## Finding the biaxial strain in the (0001) plane that gives ZnCd5Te6 (P31m) the wanted mean nearest-neighbour distance

For ZnCd5Te6 (P31m), we search for the biaxial strain in the (0001) plane that gives a mean nearest-neighbour distance of 2.7165 Å, with a tolerance of 0.0020 Å. The calculations use WC in SIESTA 5.4.2. Calculations are limited to this set: -2, -1, 0, +1 and +2 %.

Starting at +1 %, we obtain 2.7352 Å. It helps to remember that stretching a crystal usually moves its atoms apart. Our value is too high, so 0 % is the next setting on the right side, and it gives 2.7254 Å. Drawing a straight line through the last two results, the target lies near -0.9 %. The nearest available setting, -1 %, gives 2.7155 Å. This is within the tolerance of the target, so the search stops here.